The aim is to identify which of 12 crystals that contain hafnium has a band gap of 5.6 eV, within 0.2 eV. The band gap is calculated for one candidate at a time, using LAK in VASP.

The mean nearest-neighbour distance of each candidate is known from earlier calculations and is listed below.

```
candidate    structure  mean nearest-neighbour distance (Å)
HfTiO4            Pmmm                                2.014
LaHfNO2           Pmma                                2.167
Hf2SiGeO8        I-4m2                                1.759
Hf5C2N3           R-3m                                2.278
ZrHfO4            Cmmm                                2.097
HfMo2C3          P-3m1                                2.223
Hf2SiGeO8         Imm2                                1.863
ZrHfO4           P-4m2                                2.065
HfSnO4        I4_1/amd                                1.963
HfAl3       Cu3Au type                                2.887
KScHf2O6         I-42m                                2.155
HfNb3Si3Ge          Pm                                2.548
```

In earlier results for crystals that contain hafnium, those with a larger mean nearest-neighbour distance have mostly shown a smaller band gap. The search makes use of this relation when selecting candidates. ZrHfO4 (Cmmm) is taken as the first candidate. The calculated band gap is 4.1 eV. Since the result falls short of the target, the next candidate should have a smaller mean nearest-neighbour distance. Hf2SiGeO8 (Imm2), at 1.863 Å, is selected and yields 3.3 eV. The calculation for Hf2SiGeO8 (Imm2) moves the result away from the target. Since this contradicts the rule of thumb, the mean nearest-neighbour distance cannot be the only relevant factor. The search proceeds with the remaining candidates. Being below the target, this result points to a crystal with a smaller mean nearest-neighbour distance. Hf2SiGeO8 (I-4m2), whose mean nearest-neighbour distance is 1.759 Å, gives 5.7 eV. With this result the search is complete after three runs. The crystal matches 5.6 eV within the tolerance.